**Finding a crystal with a given formation energy among crystals that contain silicon**

The search ran over 10 crystals that contain silicon, looking for a formation energy of −3.208 eV/atom within 0.100 eV/atom. Candidates were calculated one after another with LDA in VASP. Earlier calculations had already given us the mean nearest-neighbour distance of all the candidates. They are listed here.

```
candidate    structure  mean nearest-neighbour distance (Å)
ZrCo6Si2Ge4      P-6m2                                 2.38
Si5GeN8             Pm                                 1.73
TiSi3O8             C2                                 1.63
Zn4Si3GeN8         P-4                                 1.82
Si6GeSn          P-42m                                 2.39
HfTi3Si4          Pmma                                 2.61
Hf6AlSiC4        P-6m2                                 2.34
Co3RuSi8          Cmmm                                 2.29
SiO2             I-42d                                 1.61
Co2PdSi6         P-3m1                                 2.28
```

Earlier work on crystals that contain silicon had shown that a larger mean nearest-neighbour distance mostly meant a higher formation energy, so we chose accordingly.

We started with Co2PdSi6, which gave −0.514 eV/atom.

That was too high, so the next crystal had a smaller mean nearest-neighbour distance. It was TiSi3O8, with 1.63 Å, and it gave −3.150 eV/atom.

So this crystal was the one, and the search ended.